The aim is to find the pressure at which the density of AlIr (CsCl type) reaches 13.78 g/cm³, within 0.05 g/cm³. Calculations with PBE in CP2K are used to answer this. At settings other than 0, 2.5, 5 and 10 GPa, no runs could be done.

The search begins at 0 GPa, and the result there is 13.34 g/cm³. Up to this point the value was too low. It is known that pressure raises the density, so the search moved to 5 GPa and obtained 13.62 g/cm³.

A linear estimate based on the last two runs points to about 7.9 GPa. We therefore run at 10 GPa, the closest available setting, and obtain 13.88 g/cm³. The target of 13.78 g/cm³ lies between the results for 5 GPa and 10 GPa, which are neighbours among the available settings. Neither result is within the tolerance, so the search found no matching setting. The nearest is 10 GPa at 13.88 g/cm³, and linear interpolation puts the target at about 8.1 GPa.